We calculate the maximum gap near the Fermi level of 12 point defects in crystals that contain aluminium one after another, with PBEsol in VASP, until one lands within 0.2 eV of 2.7 eV.

The table lists the change in volume per atom of every candidate, taken from earlier calculations.

```
candidate,crystal structure,defect,change in volume (%)
ScAlO3,R3c,"Ga-doped, cell of 40 atoms",1.203
AlGa3O6,Cm,11.1% Zn,0.729
Al4SbP3,Cm,"Ga-doped, cell of 32 atoms",-0.109
Al2O3,R-3c,"F-doped, cell of 40 atoms",2.543
AlGa5P6,P3m1,"Cd-doped, cell of 36 atoms",1.012
Mg3Al2O6,R3m,16.7% N,2.256
Al2In3As4P,R3m,"Ga-doped, cell of 30 atoms",-0.010
Al2GaIn4P7,R3m,25% Zn,-3.789
LaAlO3,I4/mcm,12.5% Ba,0.885
Al2GaAs3,Imm2,"P-doped, cell of 30 atoms",-0.801
Al4GaInAs6,C222,"S-doped, cell of 24 atoms",-0.492
GaAl3N4,Cm,"8.33% Pb, +2.4% biaxial strain in the (001) plane",2.068
```

Earlier results on point defects in crystals that contain aluminium guide the selection. Where the change in volume per atom is larger, the maximum gap near the Fermi level is mostly larger as well. The candidate LaAlO3 with 12.5% Ba goes first and gives 3.7 eV. Since the value is too high, we choose Ga-doped Al4SbP3, whose change in volume per atom is smaller at -0.109 %. Its result is 0.6 eV. By a straight line through the last two results, the target lies near a change in volume per atom of 0.564 %. Closest among those left is AlGa3O6 with 11.1% Zn with 0.729 %, and it gives 2.7 eV. That is within the tolerance, so this crystal is the one sought. The search stops here.